To find the share of Se replaced by Te at which MgZnSe2 (P3m1) has a mean nearest-neighbour distance of 2.68 Å, within 0.01 Å, a series of PBE calculations was run in VASP 6.6.1. Only the settings 0, 12.5, 62.5, 87.5 and 100 % were available for the runs.

The search begins at 12.5 %, with a result of 2.54 Å.
The first value lies below the target, but with only one point the direction is unclear. A second run at 87.5 % gives 2.68 Å.
The value is close enough to the target, and the search ends after two runs.